This section determines the pressure for which BaSc2SnO6 (R32) has a mean nearest-neighbour distance of 2.0472 Å, with a tolerance of 0.0020 Å. The calculations were done with LAMMPS at the rigid-ion Morse level. Only the settings 0, 4, 8, 12 and 16 GPa can be run.

The search starts at 16 GPa, with a result of 2.0391 Å.
The last value is too low. Because pressure usually brings the atoms closer together, the search moves to 12 GPa. The result there is 2.0467 Å.
This is within the tolerance, and the search ends.